Which biaxial strain in the (001) plane gives TiSi (Cmmm) a Fermi velocity of 3.871 ×10⁵ m/s, within 0.030 ×10⁵ m/s? Calculations with PBE in the unnamed code will tell us. Our options for the calculation are 0, +1.5, +3 and +4.5 %. Any answer has to be one of these.

The first run, at 0 %, gives 4.296 ×10⁵ m/s.
Look at where we started: an end of the range, and the value was already too high. Only one direction is left, so we go to +3 %, which gives 3.878 ×10⁵ m/s.
Close enough to 3.871 ×10⁵ m/s, and the search ends after two runs.